Tuning the change in volume per atom of ZrHfNbVO8 (I-4) by pressure

At which pressure does the change in volume per atom of ZrHfNbVO8 (I-4) come to -0.69 %, within 0.10 %? The question is addressed by calculations with r2SCAN+D3(BJ), carried out in the unnamed code. Runs can be carried out at 1.5, 3, 4.5 and 6 GPa, and at no other settings.

Starting at 6 GPa, the calculation returns -2.86 %. Because the opening run at the extreme end of the range already produced a value below the target, the search could move in one direction only. At 3 GPa the result was -1.48 %. Drawing a straight line through the two most recent results puts the target near 1.3 GPa. The closest setting that can be used, 1.5 GPa, yields -0.75 %. That value is acceptable, and the search is complete.